The question for Al2Ga2InSb5 (Imm2) is at which pressure its lattice parameter b reaches 4.35 Å, within 0.01 Å. We are answering it with PBEsol calculations in VASP. The available settings are 0, 2, 4 and 6 GPa, and nothing in between can be run.

We started at 0 GPa and got 4.40 Å.

So far the result is too high. Since pressure usually shortens the lattice parameters, we moved to 4 GPa next, and that gave 4.30 Å.

From the last two points, a straight line hits the target at roughly 2.0 GPa. The closest setting on offer is 2 GPa, with a result of 4.35 Å.

This meets the target of 4.35 Å within the tolerance, and the search is finished.